We search for the strain along [100] under uniaxial stress that gives VS (Pnma) a mean nearest-neighbour distance of 2.334 Å within 0.001 Å. The mean nearest-neighbour distance is calculated with SevenNet-l3i5 in SevenNet 0.13.0. Only the settings -1.6, -0.8, 0, +0.8 and +1.6 % are available for calculation.

The search starts at 0 %, which gives 2.332 Å.

The search has so far given a value that is too low. We used the fact that stretching a crystal usually moves its atoms apart to choose the next setting. That setting is +0.8 %. The result is 2.334 Å.

This is within the tolerance. The search is complete.